Finding the strain along [1-100] under uniaxial stress at which BaAu5 (P6/mmm) reaches the wanted volume per atom

My goal was a volume per atom of 22.38 Å³ for BaAu5 (P6/mmm), within 0.01 Å³, by adjusting the strain along [1-100] under uniaxial stress. I did the calculations in VASP at the r2SCAN level. Of all the settings, only 0, +1.5, +3 and +4.5 % are open to me for runs.

I began with 0 %, which gave 22.26 Å³.

The value so far was too low. Since stretching a crystal usually gives it more volume, I knew which side to go to, and the next run at +3 % gave 22.38 Å³. This meets the target of 22.38 Å³ within the tolerance, and I ended the search after two runs.